## Finding the biaxial strain in its plane that gives NbSe2 (single layer) a specified work function

For NbSe2 (single layer), the biaxial strain in its plane is sought at which the work function equals 5.633 eV within a tolerance of 0.009 eV. The calculations are done with PBEsol in VASP. A run may be performed at each of the settings -2.4, -1.2, 0, +1.2 and +2.4 %, but at no other setting.

The search begins at 0 %, where the result is 5.566 eV. The value is too low, but the direction in which to move is not yet known. A second run is therefore made at +1.2 %, giving 5.612 eV. The change was in the right direction but too small. Moving further, to +2.4 %, gives 5.658 eV. The target of 5.633 eV lies between the results for +1.2 % and +2.4 %, which are neighbouring settings, but neither result is within the tolerance. The closer of the two is +1.2 %, with 5.612 eV. A straight line between the two results reaches the target at about +1.7 %.

For reference, all runs are collected in the following table in the sequence in which they were made.

\begin{tabular}{lr}
\hline
strain (\%) & work function (eV) \\
\hline
0 & 5.566 \\
1.2 & 5.612 \\
2.4 & 5.658 \\
\hline
\end{tabular}